This search goes through 13 point defects in crystals that contain sulfur to find one whose change in volume per atom is 1.216 %, within 0.100 %. Candidates are run one at a time with r2SCAN+SOC in the unnamed code.

For each candidate, the distance to the site's neighbours is already available from earlier calculations. The values are as follows.

| candidate | crystal structure | defect | mean distance to neighbours (Å) |
|---|---|---|---|
| PaSO | half-Heusler | N-doped, cell of 24 atoms | 2.2465 |
| Cd3Hg2SeS4 | I-4m2 | Sb-doped, cell of 30 atoms | 2.6490 |
| CuSbS2 | Pnma | Si-doped, cell of 32 atoms | 2.4326 |
| CdHgTeS | P-4m2 | 25% Ga | 2.4994 |
| Cu2HgGeS4 | Pmn2_1 | Si-doped, cell of 32 atoms | 2.1537 |
| Sn3Te2S | P-3m1 | Bi-doped, cell of 24 atoms | 3.2194 |
| NbS | NiAs type | Cl-doped, cell of 36 atoms | 2.7286 |
| CdS | zinc blende | Sc-doped, cell of 32 atoms | 2.4674 |
| NaLuS2 | R-3m | K-doped, cell of 28 atoms | 2.9873 |
| ZnAlPS | R3m | B-doped, cell of 64 atoms | 2.0341 |
| CuInS2 | P-4m2 | 25% Zn | 2.3540 |
| HgS | zinc blende | 3.7% Cl | 2.9083 |
| NbCu3S4 | P-43m | Ti-doped, cell of 32 atoms | 2.2700 |

Among point defects in crystals that contain sulfur, a larger distance to the site's neighbours has mostly gone with a larger change in volume per atom in earlier results, and the search uses this to choose the next candidate.

We start with Si-doped CuSbS2, which gives -0.299 %. Too low, so we choose a larger distance to the site's neighbours. The next candidate is Cl-doped NbS (2.7286 Å), which gives 0.955 %. A linear estimate based on the last two results points to a distance to the site's neighbours of about 2.7902 Å. The nearest candidate still available is HgS with 3.7% Cl, with 2.9083 Å. It gives 1.153 %. Its result is within the tolerance, so the search stops here with this crystal as the answer.